Which of the 17 crystals that contain scandium has a volume per atom of 12.38 Å³, within 0.20 Å³? To answer this, candidates were calculated one after another with PBE+U in VASP. The mean atomic mass, which is already known for every candidate, is listed below.

```
candidate              mean atomic mass (u)
BaScV2O6 (P-1)                           38
CaScMnO4 (P2_12_12_1)                    29
Ca3ScCoO6 (R-3c)                         29
CsScFe2F10 (Pmma)                        34
BaScVO4 (Cmcm)                           42
KScV2F10 (Pmma)                          27
ScCoSb2O6 (C2/c)                         44
ScZnCr3O8 (P6_3mc)                       30
ScAlCu2O4 (P-3m1)                        33
Gd4Sc5Ag5Ge8 (Immm)                      90
ScFe2BiO6 (R3)                           46
SrScFeO4 (P2_12_12_1)                    36
Ba3ScVO6 (C2/c)                          55
La3ScMn2O8 (P4mm)                        50
SrScFe2O5 (Pmma)                         36
CaScMn2O6 (Pmn2_1)                       29
Sr3ScMnO6 (C2/c)                         42
```

In previous work on crystals that contain scandium, crystals with a higher mean atomic mass were found for the most part to have a larger volume per atom. This observation informed the order in which candidates were examined.

1. The search started with ScAlCu2O4, yielding 11.65 Å³.
2. Since the value was too low, BaScV2O6 was calculated next, its mean atomic mass of 38 u being higher. The result was 12.31 Å³.

As the value lies within the tolerance, this is the crystal sought, found after two runs.